Matching a target ionisation energy among films with (101) faces

The aim is to find, among 9 films with (101) faces, one with an ionisation energy of 7.6 eV, to within 0.1 eV. Candidates are calculated one after another with PBEsol, using VASP 6.6.1. From previous calculations, the band gaps of the candidates are:

| candidate | crystal structure | film | band gap (eV) |
|---|---|---|---|
| Ba3Zn6As4P2(101) | – | 12 Å, P at the surface | 0.4 |
| LaSbTe(101) | P4/nmm | 7.9 Å | 0.2 |
| CaMoO4(101) | I4_1/a | 9.5 Å | 3.7 |
| Bi2TeO2(101) | I4/mmm | 7.6 Å | 0.9 |
| SiO2(101) | rutile | 4.5 Å | 5.2 |
| LaBiTeO2(101) | – | 8 Å, La at the surface | 1.2 |
| TlS(101) | I4/mcm | 7.7 Å | 1.0 |
| BiAsTeO2(101) | – | 8 Å, As at the surface | 0.7 |
| Ti2SO3(101) | – | 10 Å, S at the surface | 1.5 |

Among films with (101) faces, a larger band gap has mostly gone with a higher ionisation energy in earlier results. The search uses this to pick candidates.

The first candidate is TlS(101), with an ionisation energy of 4.9 eV. The value falls short, so the next choice is CaMoO4(101), with a larger band gap of 3.7 eV. It comes out at 6.2 eV. The result is too low. We move to a crystal with a larger band gap, SiO2(101) (5.2 eV), which gives 7.6 eV. So this crystal meets the target 7.6 eV, and no further candidates need to be checked.